We want to find the pressure at which In2SeS (Pmn2_1) attains a volume per atom of 22.32 Å³, to within 0.30 Å³. This is done with a series of calculations using PET-OMat-S in UPET. The settings available for the runs are limited to 0, 2, 4 and 6 GPa.

At 2 GPa, the initial run gives a value of 24.65 Å³.

The result up to this point is too high. It is known that pressure lowers the volume per atom, so the setting has to be shifted accordingly, and with 4 GPa the calculation gives 23.21 Å³.

A linear estimate from the last two runs places the target at roughly 5.2 GPa, so the next run is at the nearest available setting, 6 GPa. It gives 22.41 Å³.

That is within the tolerance around the target of 22.32 Å³, which brings the search to an end.